There are 8 zinc-doped crystals to choose from. We want one whose maximum gap near the Fermi level is 0.256 eV, to within 0.060 eV. The maximum gap near the Fermi level is calculated for each candidate in turn, with GPAW at the LDA level. The table below shows the distance to the site's neighbours for each candidate. These values come from earlier calculations.

| candidate | crystal structure | defect | mean distance to neighbours (Å) |
|---|---|---|---|
| GaP | R3m | Zn-doped, +1.6% biaxial strain in the (111) plane, cell of 32 atoms | 2.3518 |
| NaLi3S2 | Fd-3m | Zn-doped, cell of 24 atoms | 2.6527 |
| Al2InN3 | Cmc2_1 | Zn-doped, cell of 24 atoms | 1.9957 |
| Al3BAs4 | R3m | Zn-doped, cell of 32 atoms | 2.3710 |
| AgAuF4 | I4/mcm | Zn-doped, cell of 24 atoms | 2.1553 |
| GaCuSe2 | I-42d | Zn-doped, cell of 32 atoms | 2.4002 |
| Ga6SeS5 | – | Zn-doped, sheet, cell of 36 atoms | 2.3182 |
| AlBN2 | – | Zn-doped, sheet, cell of 32 atoms | 1.8509 |

Among zinc-doped crystals, a larger distance to the site's neighbours mostly goes with a smaller maximum gap near the Fermi level. This comes from earlier results. It helps us pick the next candidate.

We start with Zn-doped AlBN2. The result is 3.348 eV. Too high. We move to a larger distance to the site's neighbours and try Zn-doped GaCuSe2 (2.4002 Å). The result is 0.247 eV. This is the crystal the search was after. It took two runs to find it.